At which pressure does the density of TiWO4 (Cmmm) reach 7.62 g/cm³, within 0.01 g/cm³? I answer this with PBEsol calculations in CP2K. Keep in mind that the calculations cover just 0, 2.5, 5 and 7.5 GPa. Values in between were not computed.

I begin with 2.5 GPa, which yields 7.70 g/cm³.
With the value too high, I look at what we know: pressure raises the density. This points me to 0 GPa, and that run gives 7.62 g/cm³.
Close enough: the search finishes here, after two runs in total.